A search for change in volume per atom among aluminium-doped crystals that contain nitrogen

Target: a change in volume per atom of −0.5 %, within 0.1 %. Candidates: 13 aluminium-doped crystals that contain nitrogen. Method: PBEsol in VASP 6.6.1, one calculation per candidate. Each candidate's distance to the site's neighbours is available from earlier work, summarised here:

```
candidate	crystal structure	defect	mean distance to neighbours (Å)
Nb2Cr2CN	P4mm	Al-doped, cell of 24 atoms	2.071
YSc5N6	P2/m	Al-doped, cell of 24 atoms	2.174
Hf3N4	Fd-3m	Al-doped, cell of 28 atoms	1.982
Ga2CuSiN4	P-6m2	Al-doped, cell of 32 atoms	1.985
Ge3N4	P6_3/m	Al-doped, cell of 28 atoms	1.851
Si4GeSnN8	P1	Al-doped, cell of 28 atoms	1.926
Ge2SnN4	R3m	Al-doped, cell of 28 atoms	1.967
Sc4GaN5	R-3m	Al-doped, cell of 40 atoms	2.121
Si5GeN8	I-4	Al-doped, cell of 28 atoms	1.859
Ga2InN3	P6_3mc	Al-doped, cell of 36 atoms	1.933
Sc3InN4	Cmmm	Al-doped, cell of 32 atoms	2.162
Ga5In3N8	P3m1	Al-doped, cell of 48 atoms	1.934
Si3Sn3N8	C2	Al-doped, cell of 28 atoms	1.931
```

Previous results for aluminium-doped crystals that contain nitrogen point to a simple pattern. Where the distance to the site's neighbours is larger, the change in volume per atom is mostly smaller, and the search follows that.

Candidate one is Al-doped YSc5N6, and it gives −1.9 %. Below target. Next is Al-doped Nb2Cr2CN, chosen for its smaller distance to the site's neighbours (2.071 Å), and it gives 1.0 %. Using a linear estimate, a distance to the site's neighbours of about 2.124 Å should hit the target. The best match left is Al-doped Sc4GaN5, with 2.121 Å, and its result is −0.5 %. That matches −0.5 % closely enough, so this crystal is the one.